Minimum direct gap across crystals of space group Pna2_1 that contain nitrogen: locating a target value

The question is which of 12 crystals of space group Pna2_1 that contain nitrogen has a minimum direct gap of 1.58 eV, within 0.20 eV. The minimum direct gap is calculated with PBEsol in VASP, one candidate at a time. Earlier calculations give the volume per atom of each candidate, listed in the table below.

```
candidate,volume per atom (Å³)
MnSiN2,10.40
ScBN2,9.04
ScAlN2,11.96
GaInN2,13.26
ZnSnN2,13.41
InAlN2,12.71
ScGaN2,12.66
ScInN2,14.79
MgSiN2,10.66
ZnSiN2,10.28
BeSiN2,8.35
MgSnN2,13.92
```

Within crystals of space group Pna2_1 that contain nitrogen, those with a larger volume per atom have mostly shown a smaller minimum direct gap in earlier results, and the selection follows this rule.

For ScBN2, the first candidate, the result is 1.83 eV. A value that is too high calls for a larger volume per atom, so ZnSiN2, whose volume per atom is 10.28 Å³, is calculated next, giving 3.61 eV. Against the rule of thumb, the value for ZnSiN2 is further from the target than before. The volume per atom is therefore not all that counts, and further candidates follow. The next candidate, InAlN2, has a larger volume per atom of 12.71 Å³, chosen because the last result was too high. Its result is 1.60 eV. This crystal is the one sought, which ends the search after three runs.